Which pressure brings HgS (zinc blende) to the target lattice parameter a?

Using SevenNet-0 in SevenNet 0.13.0, we look for the pressure at which HgS (zinc blende) has a lattice parameter a of 5.931 Å, give or take 0.006 Å. Calculations are only available at the following settings: 0, 1, 2 and 3 GPa.

At 0 GPa, the first run gives 6.010 Å. So far the result is too high. We know that pressure usually shortens the lattice parameters, and that points the search toward 1 GPa. The run with 1 GPa gave 5.968 Å. Following a straight line through the last two runs, the target falls at about 1.9 GPa. So the next run is at 2 GPa, the nearest available setting, giving 5.931 Å. That falls within the tolerance, which finishes the search after three runs.

All of the runs mentioned above are gathered in the following table, in the order they were made.

| pressure (GPa) | a (Å) |
|---|---|
| 0 | 6.010 |
| 1 | 5.968 |
| 2 | 5.931 |